The aim is to find the biaxial strain in the (10-10) plane at which the band gap of Cs2Cd2Br3Cl3 (P-6m2) comes to 2.84 eV, within 0.01 eV, using LDA calculations in SIESTA. All calculations start from structures relaxed with PBE. The accessible settings are limited to 0, +1, +2 and +3 %, and no intermediate values can be run.

Starting at 0 %, the result is 2.93 eV.
With the first run at the end of the available range and its result too high, all remaining candidates lie on one side. +2 % is tried next and gives 2.85 eV.
This meets the target of 2.84 eV within the tolerance, and no further runs are needed after two runs.